The question is which of 12 crystals of space group P4/mmm has an elastic constant C11 of 45 GPa, within 10 GPa. I calculated the elastic constant C11 with PET-OMat-S in UPET, one candidate at a time. From earlier calculations we already know the mean nearest-neighbour distance of every candidate:

<table>
<tr><th>candidate</th><th>mean nearest-neighbour distance (Å)</th></tr>
<tr><td>Sc3GaN4</td><td>2.1907</td></tr>
<tr><td>Co3Cu</td><td>2.4693</td></tr>
<tr><td>CsRbSn2Br6</td><td>3.1814</td></tr>
<tr><td>TiTaAg2</td><td>2.8452</td></tr>
<tr><td>Mg2Mn6CN</td><td>2.0935</td></tr>
<tr><td>Zr2AsN</td><td>2.5449</td></tr>
<tr><td>LuAlN2</td><td>2.2430</td></tr>
<tr><td>YInN2</td><td>2.4087</td></tr>
<tr><td>Zn2CrAu</td><td>2.7053</td></tr>
<tr><td>CsYCr2O6</td><td>2.0936</td></tr>
<tr><td>Cs2SnPbCl6</td><td>3.0611</td></tr>
<tr><td>ScGaN2</td><td>2.2065</td></tr>
</table>

For crystals of space group P4/mmm, earlier results suggest that those with a larger mean nearest-neighbour distance mostly have a lower elastic constant C11. That helps narrow down which candidate to try.

ScGaN2 comes first, at 407 GPa. Too high. Moving to a larger mean nearest-neighbour distance, the next candidate is Cs2SnPbCl6 (3.0611 Å), which gives 48 GPa. This crystal fits 45 GPa, which means the search is over after two runs.